The task is to find, among 11 crystals of three elements, a crystal whose effective hole mass is 0.847 mₑ, with a tolerance of 0.050 mₑ. Each candidate is calculated in turn using AM05 in VASP.

Previous calculations provide the band gap of each candidate, and the table below gathers them together.

| candidate | structure | band gap (eV) |
|---|---|---|
| PbTiO3 | cubic perovskite | 1.55 |
| AlGa2Sb3 | I-4m2 | 0.37 |
| InPS4 | I-4 | 2.46 |
| Be4Se3O | P-43m | 1.51 |
| LiPN2 | I-42d | 3.71 |
| GeC3O8 | C2 | 3.88 |
| LuNbO4 | P-4m2 | 1.40 |
| CaSiAs2 | I-42d | 0.72 |
| Y2Ga3N5 | R-3m | 1.23 |
| SrMgS2 | P4/mmm | 1.62 |
| CaCN2 | R-3m | 3.68 |

For crystals of three elements, previous results indicate that the effective hole mass is mostly larger where the band gap is larger. The search makes use of this when choosing the next crystal.

The search begins with PbTiO3, for which the calculation gives 0.419 mₑ.

The result is below the target. We therefore move to a larger band gap and take InPS4 (2.46 eV), which gives 0.872 mₑ.

This crystal meets the requirement, and the search is complete.